The question for this part of the work was at what biaxial strain in the (100) plane the minimum direct gap of Si2GeSnO8 (Cmm2) comes to 2.527 eV, within 0.030 eV. We answered it with PBEsol+D3 calculations in SIESTA 5.4.2. Before these calculations, the crystal structures had been relaxed with PBEsol. Our runs are restricted to -1.6, -0.8, 0, +0.8 and +1.6 %, which means any answer must come from among these points.

At -0.8 %, the first calculation returned 2.350 eV. As the value fell short of the target and one point could not show the way, we added a run at -1.6 %, which returned 2.513 eV. Since this is within the tolerance, the search was complete.